Which of these 13 crystals of three elements has a maximum zone-centre phonon frequency without LO shift of 940.6 cm⁻¹, to within 30.0 cm⁻¹? To find out, we calculate the maximum zone-centre phonon frequency without LO shift for one candidate at a time, using PET-OMat-S in UPET 0.3.1. The following table gives the mean atomic mass of each candidate. These values are known before the search begins.

| candidate | structure | mean atomic mass (u) |
|---|---|---|
| Ta3Cr3Ga2 | Pmm2 | 104.79 |
| Ta2NbAl6 | C222 | 68.52 |
| GaSbO4 | C2/m | 42.58 |
| GaAu6Si2 | P-62m | 145.30 |
| NbWO5 | Pmmm | 50.96 |
| MnCo8Ni | P3m1 | 58.51 |
| Ca2SbI | P3m1 | 82.20 |
| La2AlAg5 | R-3m | 105.52 |
| Li2InTl | F-43m | 83.27 |
| TiVO4 | P2 | 27.13 |
| Li2VSe2 | P-4m2 | 44.55 |
| Ti5Nb2N7 | C2/m | 37.37 |
| Ti5CN4 | C2/m | 30.74 |

Earlier calculations on crystals of three elements show a trend that guides our choice: crystals of this kind with a higher mean atomic mass mostly have a lower maximum zone-centre phonon frequency without LO shift. First we take Ta3Cr3Ga2, for which the maximum zone-centre phonon frequency without LO shift is 263.4 cm⁻¹. Too low, so next comes Ti5CN4 with a lower mean atomic mass of 30.74 u, giving 663.4 cm⁻¹. Too low. So the next pick has a lower mean atomic mass. TiVO4, with 27.13 u, gives 959.4 cm⁻¹. This lies close enough to 940.6 cm⁻¹, so the search ends with this crystal after three runs.